**Looking through crystals that contain ruthenium for the right density of states near the Fermi level**

The task here is to pick out, from 12 crystals that contain ruthenium, one with a density of states near the Fermi level of 0.35 states/eV per atom to within 0.04 states/eV per atom. The density of states near the Fermi level is calculated one crystal after another, using PBEsol in VASP.

We already have the mean nearest-neighbour distance for all candidates from earlier calculations:

```json
[
  {"candidate": "AlCo2Ru", "structure": "Heusler", "mean nearest-neighbour distance (Å)": 2.4992},
  {"candidate": "Ta2Ru", "structure": "I4/mmm", "mean nearest-neighbour distance (Å)": 2.7396},
  {"candidate": "FeNiRuSi6", "structure": "Imm2", "mean nearest-neighbour distance (Å)": 2.3123},
  {"candidate": "ZrRu3N4", "structure": "C2/m", "mean nearest-neighbour distance (Å)": 2.0979},
  {"candidate": "NiRu2Mo", "structure": "P-6m2", "mean nearest-neighbour distance (Å)": 2.5797},
  {"candidate": "Co2NiRu", "structure": "P3m1", "mean nearest-neighbour distance (Å)": 2.4435},
  {"candidate": "FeRu", "structure": "Fd-3m", "mean nearest-neighbour distance (Å)": 2.5791},
  {"candidate": "AlCoNiRu", "structure": "F-43m", "mean nearest-neighbour distance (Å)": 2.4875},
  {"candidate": "Ni3RuGe4", "structure": "Pm", "mean nearest-neighbour distance (Å)": 2.3615},
  {"candidate": "Al6Cu2Ru", "structure": "P-3m1", "mean nearest-neighbour distance (Å)": 2.4829},
  {"candidate": "PdRuSiGe", "structure": "P2_1", "mean nearest-neighbour distance (Å)": 2.4694},
  {"candidate": "Co2Ni2Pt3Ru", "structure": "P4mm", "mean nearest-neighbour distance (Å)": 2.5749}
]
```

Among crystals that contain ruthenium, a larger mean nearest-neighbour distance has mostly gone with a higher density of states near the Fermi level in earlier results, so the search uses that as a guide.

FeRu goes first and comes out at 1.25 states/eV per atom.

The result is above the target, so the next candidate should have a smaller mean nearest-neighbour distance. FeNiRuSi6 has 2.3123 Å and comes out at 0.34 states/eV per atom.

This result fits, so this crystal is the answer and the search ends.